The aim was to identify, among 10 films that contain tin, a crystal whose surface energy equals 0.527 J/m² to within 0.060 J/m². Calculations at the PBEsol level were run with VASP for one candidate at a time.

The candidates are listed below together with their mean nearest-neighbour distance, taken from earlier calculations.

\begin{tabular}{lrrr}
\hline
candidate & crystal structure & film & mean nearest-neighbour distance (Å) \\
\hline
SnO2(100) & Pbcn & 9.5 Å & 2.0185 \\
In3Au2Sn(11-20) & R3m & 7.0 Å & 2.8024 \\
Fe3Sn(110) & Fm-3m & 6.3 Å & 2.5201 \\
Tl2NiSnTe4(100) & I-42m & 8.4 Å & 2.7419 \\
SnSO(001) & P2\_13 & 8.6 Å & 2.1404 \\
CoCuSn2(10-10) & P-3m1 & 13.8 Å & 2.5143 \\
GeSnSb2Te3Se2(010) & Cm & 11.8 Å & 2.7121 \\
GeSnO4(001) & P2\_1/c & 5.1 Å & 1.8639 \\
InSn(100) & C2/m & 10.8 Å & 3.2265 \\
NiCu2Sn(010) & P2\_1/m & 6.4 Å & 2.5506 \\
\hline
\end{tabular}

Earlier results for films that contain tin show that those with a larger mean nearest-neighbour distance mostly have a lower surface energy. This is used to guide the choice of candidates. Fe3Sn(110) was calculated first, yielding a surface energy of 1.793 J/m². A result above the target was obtained, so InSn(100) was selected, having a larger mean nearest-neighbour distance of 3.2265 Å. The calculation gave 0.420 J/m². The value falls short of the target. Accordingly, In3Au2Sn(11-20), whose mean nearest-neighbour distance is smaller at 2.8024 Å, was calculated next and yielded 0.677 J/m². The search was ended without a match. From the results obtained so far and the rule by which the search was guided, the mean nearest-neighbour distance of the wanted crystal is expected to lie between 2.8024 Å and 3.2265 Å, but none of the untried candidates falls in that interval. The closest result was obtained for InSn(100), with 0.420 J/m².